For SiC (zinc blende), we look for the thickness of a hydrogen-capped film with (110) faces at which the band gap comes to 2.182 eV, allowing a deviation of 0.040 eV. Each run uses rSCAN in VASP 6.6.1. The crystal structures used here had previously been relaxed with PBEsol. Calculations are available only at the following settings: 6.2, 9.2, 12.3 and 15.4 Å.

We begin at 9.2 Å and obtain 2.420 eV. This is too high. With one point we cannot tell which way to go, so a second run is made at 15.4 Å. It gives 2.071 eV. With the target between the values for 9.2 Å and 15.4 Å, we choose 12.3 Å in between and find 2.207 eV. We have reached the target of 2.182 eV within the tolerance, so we stop.

For reference, all runs from this exercise are collected here in the order they were carried out.

<table>
<tr><th>thickness (Å)</th><th>band gap (eV)</th></tr>
<tr><td>9.2</td><td>2.420</td></tr>
<tr><td>15.4</td><td>2.071</td></tr>
<tr><td>12.3</td><td>2.207</td></tr>
</table>